Among 17 crystals that contain manganese, I looked for one with a mean nearest-neighbour distance of 2.6729 Å (within 0.0300 Å), calculating candidates one by one with PBE in Quantum ESPRESSO. The mean atomic mass of each candidate is already known and is listed below.

```
candidate    structure  mean atomic mass (u)
MnAu4             I4/m                 168.6
MnTlNi2        Heusler                  94.2
MnCrSe2           Imm2                  66.2
YMnSe3        P6_3/mmc                  76.2
MnS2              Pnnm                  39.7
Mg4MnO5           R-3m                  23.2
Mn2FeNi9        P4/mmm                  57.8
MgMnSeS           Pmm2                  47.6
CaMnSb2         I4/mmm                  84.6
Ca4MnS5          P-6m2                  37.6
Mn2CdNi         P4/mmm                  70.2
Mn3Zn2Al        P4/mmm                  53.8
LiMnO2             R3m                  23.5
MnPt3       Cu3Au type                 160.0
Mn2NiCuSb2         R3m                  79.3
Mn3Co3Pt2         P4mm                  91.5
MnAl3Ni4         Im-3m                  46.3
```

Earlier results for crystals that contain manganese show that those with a higher mean atomic mass mostly also have a larger mean nearest-neighbour distance, and this is used to guide the choice of candidates. Starting with LiMnO2, the result is 2.0602 Å. Too low, so MnPt3 was next, as its mean atomic mass of 160.0 u is higher. The result was 2.7740 Å. That is too high, so the next candidate should have a lower mean atomic mass: MnTlNi2, at 94.2 u. It gave 2.6562 Å. The result agrees with 2.6729 Å, which identifies this crystal as the one sought.